## Tuning the uniaxial stress of LuAuSn (half-Heusler) by changing the strain along [001] under uniaxial stress

In this example we wanted to know at which strain along [001] under uniaxial stress the uniaxial stress of LuAuSn (half-Heusler) reached 0.7 GPa, within 0.1 GPa. We answered this with PBE calculations in VASP 6.6.1. We restricted ourselves to -1.6, -0.8, +0.8 and +1.6 %, because no calculations could be carried out at any other setting.

We began with a run at −1.6 %, which gave −1.5 GPa.

We were too low at this stage. Since more stretching needs more tensile stress, we moved to +0.8 %, on the side that should correct this. That run gave 0.7 GPa.

The value lay within the tolerance, and the search was complete after two runs.